The biaxial strain in the (001) plane at which CoWP (Pnma) reaches the strain normal to the plane I was after

At which biaxial strain in the (001) plane does the strain normal to the plane of CoWP (Pnma) come to -1.69 %, within 0.20 %? I tried to answer this with PBE calculations in GPAW. Only the following settings could be computed: -2.4, -1.2, +1.2 and +2.4 %.

I began with -2.4 %, which gives 2.16 %. So far the value was too high. It is well established that a crystal that is stretched in a plane usually gets thinner across it, so the next setting to try was +1.2 %, and it gave -0.95 %.

The linear estimate from the last two runs is about +2.1 %. The nearest setting I can use is +2.4 %, which gives -1.83 %. That result lies within the tolerance, so three runs were all it took.